# Finding a crystal with a chosen density among crystals that contain gold

The task is to find a crystal among 11 crystals that contain gold whose density is 14.97 g/cm³. A deviation of 0.30 g/cm³ is allowed. We calculate one candidate after another with LDA in VASP 6.6.1. Each candidate comes with a known mean atomic mass. Here are the values.

| candidate | structure | mean atomic mass (u) |
|---|---|---|
| LaGa3Au | I-4m2 | 109.0 |
| Cu3Au | P6_3/mmc | 96.9 |
| NiAuSnSb | P3m1 | 124.0 |
| AgAu2Sn | P-6m2 | 155.1 |
| CoAu6Si | P4/mmm | 158.6 |
| BaLaAuSi3 | Amm2 | 92.9 |
| Ag5AuSn6 | P-3m1 | 120.7 |
| Cu3Au | Pmm2 | 96.9 |
| CsSc3Au2Te6 | C2/m | 118.9 |
| Au2PdSn | Heusler | 154.8 |
| Sc3AuN | Pm-3m | 69.2 |

Earlier results for crystals that contain gold show a trend. Those with a higher mean atomic mass mostly have a higher density. We use this to choose the next candidate.

The first candidate is Cu3Au (Pmm2). Its density comes out as 12.78 g/cm³. This is too low. So we pick a crystal with a higher mean atomic mass: CsSc3Au2Te6, with 118.9 u. It gives 6.85 g/cm³. The value for CsSc3Au2Te6 is further from the target than before. The mean atomic mass alone does not decide the outcome. We keep searching. We are below the target. Next is CoAu6Si, with a higher mean atomic mass of 158.6 u. Its result is 16.76 g/cm³. A straight line through the last two results puts the target at a mean atomic mass of about 151.4 u. Of the remaining candidates, Au2PdSn comes nearest, with 154.8 u. It gives 15.03 g/cm³. This is the crystal we were looking for. The search stops here.